We look for the pressure that brings the density of AlB2N3 (Amm2) to 2.538 g/cm³, to within 0.008 g/cm³, with rev-vdW-DF2 calculations run in VASP. Calculations are limited to the settings 0, 1, 2 and 3 GPa.

The run at 0 GPa comes first and returns 2.475 g/cm³. So far the result is too low, and pressure raises the density. The search therefore moves to 2 GPa and obtains 2.594 g/cm³. A straight line through the last two runs reaches the target near 1.1 GPa. The nearest available setting is 1 GPa, which gives 2.539 g/cm³. The result is close enough to 2.538 g/cm³, and the search ends here.